Al (fcc): determination of the pressure required for a specified change in volume per atom

The task is to find the pressure at which the change in volume per atom of Al (fcc) reaches -13.2 %, to within 0.4 %. Calculations with SevenNet-l3i5 in SevenNet are used to answer it. Only the settings 4, 8, 12 and 16 GPa are available for calculation.

At 8 GPa the result is -8.0 %. The result exceeds the target, but one run cannot show the trend. A second run at 4 GPa gives -4.5 %. Wrong direction: the next run was therefore at 16 GPa, on the opposite side, and gives -13.4 %. That lies within tolerance, and no further runs are needed. By interpolation between the runs, the value would be exactly -13.2 % at roughly 15.70 GPa.